**Setting the mean nearest-neighbour distance of SiGe8SnC2 (Cm) by adjusting the biaxial strain in the (010) plane**

I want the biaxial strain in the (010) plane at which SiGe8SnC2 (Cm) has a mean nearest-neighbour distance of 2.2272 Å, to within 0.0005 Å. To find it, I run GFN1-xTB calculations in tblite 0.8.0. For the calculations, I am limited to -1.6, -0.8, 0, +0.8 and +1.6 %.

Starting at 0 %, I get 2.2243 Å. So far the value is too low. From physics, stretching a crystal usually moves its atoms apart. I therefore continue with +0.8 %, and the result is 2.2269 Å. This is within the tolerance, so the search ends here after two runs.